This section seeks the uniaxial strain along z for which PbSe (rock salt) attains an energy above the undeformed crystal of 5.1 meV/atom, allowing a deviation of 0.6 meV/atom. The energy above the undeformed crystal is calculated with r2SCAN using the unnamed plane-wave code. Runs were possible at -3, -2.5, -2, -1.5, -1 and -0.5 % only, and the discussion below is confined to these settings.

Beginning at -1.5 %, the first run returns 2.8 meV/atom. At -2 %, the calculation gives 5.1 meV/atom. This setting was selected because the preceding value was too low and because the energy rises as the crystal is deformed further. The deviation from the target is within the tolerance. The search is accordingly complete after two runs.